Finding the strain along [110] under uniaxial stress at which NaLuSeS (I4_1md) reaches a target volume per atom

We sought the strain along [110] under uniaxial stress at which the volume per atom of NaLuSeS (I4_1md) reaches 22.434 Å³, within 0.008 Å³, using PBE+D3 calculations in CP2K. Within this study, runs can be made at 0, +0.5, +1 and +1.5 % and at no other setting.

The first run, at 0 %, gives 22.297 Å³. At this stage the result was too low. It is known that stretching a crystal usually gives it more volume, so +0.5 % was chosen next, giving 22.374 Å³. The linear estimate from the last two runs is about +0.89 %. Choosing the nearest setting, +1 %, gives 22.409 Å³. From a straight line through the two most recent points, the target lies at roughly +1.36 %. At +1.5 %, the closest setting available, we obtain 22.448 Å³. Linear interpolation between the results for the adjacent settings +1 % and +1.5 % reaches the target of 22.434 Å³ at about +1.32 %, but no available setting lies there. Both results fall outside the tolerance, and the closer one, 22.448 Å³, belongs to +1.5 %.